### Matching a set Debye temperature within a group of crystals of four elements

There are 15 crystals of four elements to choose from. We look for one with a Debye temperature of 767.50 K, within 20.00 K. The Debye temperature is calculated with MACE-MPA-0+D3(BJ) in MACE 0.3.16, one candidate at a time. Earlier calculations give the mean nearest-neighbour distance of every candidate. These values are listed below.

\begin{tabular}{lrr}
\hline
candidate & structure & mean nearest-neighbour distance (Å) \\
\hline
AlGaIn3As5 & R3m & 2.53 \\
Li4TaNb3O12 & R3 & 1.93 \\
La4Pt4BiSb3 & P-43m & 2.91 \\
MgScGaO4 & R3m & 1.98 \\
MgIn4CdO8 & F-43m & 2.14 \\
ZrHfGe2O8 & I-4 & 1.85 \\
Sr2HfTiO6 & P4/mmm & 2.14 \\
Sc2Al2InN5 & I4/mmm & 2.01 \\
LuInSi2O7 & C2 & 1.73 \\
HfSi2GeO8 & P2/m & 1.82 \\
Mg6SiGeSn & Imm2 & 2.74 \\
Ag2HgSiTe4 & I-42m & 2.63 \\
YSc2In2N5 & Immm & 2.27 \\
BaSrTeO & P4/mmm & 3.08 \\
Ti4Co4SbAs3 & P-43m & 2.43 \\
\hline
\end{tabular}

Among crystals of four elements, a larger mean nearest-neighbour distance mostly goes with a lower Debye temperature. This is known from earlier results. It guides the choice of candidates.

Li4TaNb3O12 is calculated first. Its Debye temperature is 526.23 K. The last result is too low. We therefore try HfSi2GeO8, whose mean nearest-neighbour distance of 1.82 Å is smaller. This gives 772.02 K. HfSi2GeO8 gives 772.02 K, which is within the tolerance. The search is complete after two runs.